**Biaxial strain in the (100) plane as a handle on the in-plane stress of Ag2PH2Cl (Pm)**

For Ag2PH2Cl (Pm), we want the biaxial strain in the (100) plane that gives an in-plane stress of 0.567 GPa within 0.060 GPa. Calculations with PBE+D3(BJ) in GPAW settle this. Runs are possible only at the following settings: -1, -0.5, +0.5 and +1 %.

Our first run is at −0.5 %. It yields −0.241 GPa.

Because more stretching needs more tensile stress, a value that is too low calls for +0.5 % next. This run gives 0.320 GPa.

A straight line through the last two runs reaches the target at about +0.94 %. The nearest available setting is +1 %, which gives 0.605 GPa.

That is within the tolerance, which ends the search after three runs.